The band gap of crystals that contain indium and the search for a target value

The aim is to find which of 12 crystals that contain indium has a band gap of 0.7 eV, within 0.1 eV. The band gap is calculated for one candidate at a time, with rSCAN in GPAW. The structures were not relaxed at the level used here. They were relaxed beforehand with PBEsol. Each candidate's mean atomic mass is already available. The values are given below.

| candidate | mean atomic mass (u) |
|---|---|
| InGaZnO4 (R3m) | 44.8 |
| GaIn5Sb3As3 (Cm) | 102.8 |
| AlInO3 (R32) | 38.0 |
| AlIn2As2P (Pm) | 72.9 |
| ScGa2InO6 (Cm) | 39.5 |
| GaIn3P4 (P-43m) | 67.3 |
| Rb2InAgCl6 (Fm-3m) | 60.6 |
| TaInS2 (P-6m2) | 90.0 |
| AlGaIn2P4 (P-4m2) | 56.3 |
| GaInO3 (R32) | 46.5 |
| In3As2P (I-4m2) | 87.5 |
| GaIn2Sb2As (P3m1) | 103.0 |

Earlier results for crystals that contain indium show that those with a higher mean atomic mass mostly have a smaller band gap. This guides the choice of candidates.

The first calculation is for GaIn2Sb2As. It yields a band gap of 0.0 eV. Since the result is too low, In3As2P is chosen next for its lower mean atomic mass of 87.5 u. It yields 0.4 eV. A straight line through the last two points indicates a mean atomic mass of about 75.9 u, and AlIn2As2P, whose mean atomic mass of 72.9 u is the nearest among the rest, returns 0.9 eV. The three runs did not yield a crystal that meets the target of 0.7 eV. On the basis of the results and the search rule, such a crystal would have a mean atomic mass between 72.9 u and 87.5 u. There is no remaining candidate in that range. The closest value obtained was 0.9 eV, for AlIn2As2P.